The biaxial strain in the (001) plane is adjusted until the elastic constant C33 of AlB2PN2 (I-4m2) lies within 5 GPa of 350 GPa. Each run uses PBEsol as implemented in Quantum ESPRESSO 7.5. Runs could be carried out at -2.4, -1.2, 0, +1.2 and +2.4 % and at no other setting.

The first run, at 0 %, gives 398 GPa. This value is too high. A single run does not show which way to go, so a second run is made at +1.2 %. It gives 372 GPa. Following a straight line through the two latest results, the target should lie near +2.2 %. The run is made at +2.4 % and yields 347 GPa. The result meets the target of 350 GPa within the tolerance. No further run is needed, and the search ends after three runs.

All runs are collected in the following table. They appear in the order in which they were carried out.

```
strain (%)  C33 (GPa)
0                 398
1.2               372
2.4               347
```